### Finding the pressure that gives TaNbO5 (Pm) its target lattice parameter b

At which pressure does the lattice parameter b of TaNbO5 (Pm) hit 3.8725 Å, within 0.0020 Å? We find out by running PBE calculations in VASP. We can run the calculations at 0, 1.5, 3, 4.5 and 6 GPa and at no other settings.

First up is 3 GPa, giving 3.8649 Å. So far the result is too low. We know that pressure usually shortens the lattice parameters, so that points to 0 GPa as the next setting. It gives 3.8808 Å. A straight line through the last two runs reaches the target at about 1.6 GPa. The nearest available setting is 1.5 GPa, which gives 3.8731 Å. That is inside the tolerance, so the search stops here after three runs.

For reference, here are all the runs described above, in the order they were made:

```
pressure (GPa)   b (Å)
3               3.8649
0               3.8808
1.5             3.8731
```